The aim here is to find the share of Y replaced by Hf for which YB2 (P6/mmm) has a density of 11.25 g/cm³, within 0.30 g/cm³, using PBEsol calculations in VASP. Runs are limited to 0, 33.3, 66.7 and 100 %, and no intermediate settings are available.

A first calculation is made at 33.3 % and gives 7.02 g/cm³. This is too low, and a single run does not show which way to go, so a second run is made at 66.7 %. It gives 9.10 g/cm³. The last step went the right way but not far enough, so the next run is at 100 %, further on. It gives 11.38 g/cm³. This lies within the tolerance, and the search is complete after three runs in total. An interpolation between the runs places the exact value of 11.25 g/cm³ at about 98.1 %.